The question is which of 13 crystals that contain phosphorus has a maximum zone-centre phonon frequency without LO shift of 339.6 cm⁻¹, within 20.0 cm⁻¹. It is answered by calculating the maximum zone-centre phonon frequency without LO shift of the candidates one by one, with PBEsol in VASP. For each candidate, the mean nearest-neighbour distance has been calculated before. The values are as follows.

| candidate | mean nearest-neighbour distance (Å) |
|---|---|
| Al3As2P (Imm2) | 2.401 |
| Al4SbPN2 (Pmm2) | 2.137 |
| KPH2SO3 (Cm) | 1.503 |
| AlIn3Sb2P2 (R3m) | 2.610 |
| ScNiP (half-Heusler) | 2.432 |
| Al4SbAsP2 (Pmm2) | 2.434 |
| Na3PS4 (I-43m) | 2.349 |
| K4BeP2 (R-3m) | 2.720 |
| TaNb3As2P2 (Pmm2) | 2.547 |
| AlIn6Sb4P3 (R3m) | 2.628 |
| NaP3 (R-3m) | 2.235 |
| SrCaPBr (P4/mmm) | 2.927 |
| Ga2InSbP2 (I-4m2) | 2.466 |

Among crystals that contain phosphorus, a larger mean nearest-neighbour distance has mostly been found together with a lower maximum zone-centre phonon frequency without LO shift in earlier results. The search is guided by this rule.

First, TaNb3As2P2 is calculated, and a value of 380.9 cm⁻¹ is found. This result is too high, so a crystal with a larger mean nearest-neighbour distance is chosen next: AlIn6Sb4P3, whose mean nearest-neighbour distance is 2.628 Å. It gives 316.0 cm⁻¹. A smaller mean nearest-neighbour distance should bring the value up, so AlIn3Sb2P2 is chosen, with 2.610 Å. Its result is 326.3 cm⁻¹. This result lies within the tolerance, and the search among the crystals is stopped here after three runs.